### Finding the pressure that gives VO2 (I4/mmm) the shortest interatomic distance we want

I searched for the pressure at which the shortest interatomic distance of VO2 (I4/mmm) is 1.743 Å, give or take 0.001 Å, using PBEsol in the unnamed code. For the setting itself, the options are limited to -2, -1, 0, 0.3, 0.7, 1.5, 3, 5 and 10 GPa.

The first run, at 0 GPa, gave 1.752 Å. With the current value too high, and given that pressure usually brings the atoms closer together, the sensible next step was 1.5 GPa. It produced 1.749 Å.

The last two runs, joined by a straight line, point to roughly 4.50 GPa. I used 5 GPa, the closest available, and it gave 1.742 Å. With that, the target of 1.743 Å is met within the tolerance, and the search is done.